The aim is to find, among 13 crystals of three elements, a crystal whose effective electron mass is 0.386 mₑ to within 0.020 mₑ. The effective electron mass was computed with PBE+D4 in CP2K, one candidate at a time. Before these calculations, the structures were relaxed with a different method, PBEsol. Earlier calculations give the minimum direct gap of every candidate. These values are collected in the table below.

| candidate | structure | minimum direct gap (eV) |
|---|---|---|
| CsLiSe2 | P6_3/mmc | 1.406 |
| GaIn5P6 | P3m1 | 0.512 |
| AlGa4As5 | I-4 | 0.679 |
| ZnGa2S4 | I-4 | 2.413 |
| Sr4Sb2O | I4/mmm | 1.020 |
| Na7LiO4 | C2/m | 1.351 |
| AlIn3P4 | R3m | 1.059 |
| In3AsP2 | I-4m2 | 0.323 |
| Al3InN4 | P3m1 | 1.447 |
| Sr2CaF6 | Immm | 7.182 |
| GaBP2 | P3m1 | 1.034 |
| Al2Ga3Sb5 | R3m | 0.417 |
| NaCuCl2 | Amm2 | 1.029 |

In earlier results for crystals of three elements, the minimum direct gap and the effective electron mass mostly rise together, so that a larger minimum direct gap goes with a larger effective electron mass. We use this to pick candidates.

A first calculation for AlIn3P4 gives 0.090 mₑ. The value lies below the target. A crystal with a larger minimum direct gap is therefore next: ZnGa2S4, whose minimum direct gap is 2.413 eV. It gives 0.225 mₑ. The result falls short of the target, which points to a crystal with a larger minimum direct gap. For Sr2CaF6, with 7.182 eV, the value is 0.528 mₑ. The search did not yield a suitable crystal for the target of 0.386 mₑ. Based on the values obtained and the rule used to choose candidates, such a crystal should have a minimum direct gap between 2.413 eV and 7.182 eV. There is no untried candidate in this range. The nearest value was that of Sr2CaF6, 0.528 mₑ.